**Finding the share of Ta replaced by Nb at which Ta2O5 (Pbam) reaches a target density**

At which share of Ta replaced by Nb does the density of Ta2O5 (Pbam) reach 3.985 g/cm³, within 0.100 g/cm³? Calculations with r2SCAN in VASP 6.6.1 answer this. Calculations can be done at 0, 25, 50, 75 and 100 % and at no other setting.

The search begins at 0 %, with a result of 6.063 g/cm³. A value that is too high at the outermost setting leaves a single direction open. The search therefore continues with 25 % and obtains 5.466 g/cm³. The direction was right, but the step was too short. A run further on, at 50 %, gives 4.869 g/cm³. Since the last step fell short, the next run goes further, to 75 %, and gives 4.278 g/cm³. Moving in the same direction, since the last step did not go far enough, the next run at 100 % yields 3.678 g/cm³. Both 75 % and 100 % miss 3.985 g/cm³, although the target lies between their results and no setting exists between them. The best available choice is 75 %, which gives 4.278 g/cm³. A linear estimate puts the crossing near 87 %.